Finding the biaxial strain in the (010) plane at which MnZnTe2 (Cm) attains a chosen band gap

I sought the biaxial strain in the (010) plane at which the band gap of MnZnTe2 (Cm) reaches 0.976 eV within 0.005 eV, using PBE calculations in GPAW 26.7.0. Calculations can be carried out only at the following settings: -0.75, 0, +0.75 and +1.5 %.

I started the search at 0 %, which gave 0.942 eV. The result is too low, but one point cannot show the direction of change, so I added a run at +1.5 %. This gave 0.876 eV. A linear estimate from the last two runs places the target near -0.77 %. I therefore ran at -0.75 %, the closest setting available, and obtained 0.976 eV. This lies within the tolerance around the target of 0.976 eV, so I ended the search after three runs.